## The biaxial strain in the (0001) plane at which Zr3Ge3N8 (R3) reaches a chosen strain normal to the plane

The question is which biaxial strain in the (0001) plane gives Zr3Ge3N8 (R3) a strain normal to the plane of -1.06 %, to within 0.10 %, and it is answered by r2SCAN calculations in VASP. Here the available settings are -2, -1, +1 and +2 %, and results exist for no others.

We begin at +1 % and obtain -0.44 %. The result up to now is too high. It is known that a crystal that is stretched in a plane usually gets thinner across it, so the setting should be changed in that sense, and we therefore try +2 %, obtaining -1.05 %. The result agrees with -1.06 % to within the tolerance, and no further runs are needed.